### Finding the share of Ti replaced by Nb at which TiC (rock salt) has the desired mean nearest-neighbour distance

The aim is to find the share of Ti replaced by Nb at which the mean nearest-neighbour distance of TiC (rock salt) comes to 2.208 Å, within 0.004 Å. Calculations with PET-OMAD-S in UPET 0.3.1 are used for this. The runs are restricted to the settings 0, 25, 50, 75 and 100 %. Intermediate values cannot be computed.

The search begins at 0 %, with a result of 2.147 Å. The first value, obtained at the extreme setting, falls short of the target. Only one side is left open, and the next run, with 50 %, gives 2.185 Å. The last two runs, joined by a straight line, point to about 80 %. At 75 %, the nearest setting available, the result is 2.208 Å. This agrees with the target of 2.208 Å within the tolerance. The search stops.